# Finding the biaxial strain in the (0001) plane at which Si2Ge2PbC (P3m1) reaches a set in-plane stress

For Si2Ge2PbC (P3m1) I look for the biaxial strain in the (0001) plane that brings the in-plane stress to -3.53 GPa, give or take 0.30 GPa, using r2SCAN+rVV10 in the unnamed plane-wave code. The settings available to me are -1.6, -0.8, +0.8 and +1.6 %, and no others.

I start at +0.8 %, which gives 1.45 GPa.

More stretching needs more tensile stress. With the current value too high, that points me to -1.6 %, and the run there gives -3.40 GPa.

Close enough to -3.53 GPa. I stop the search after two runs.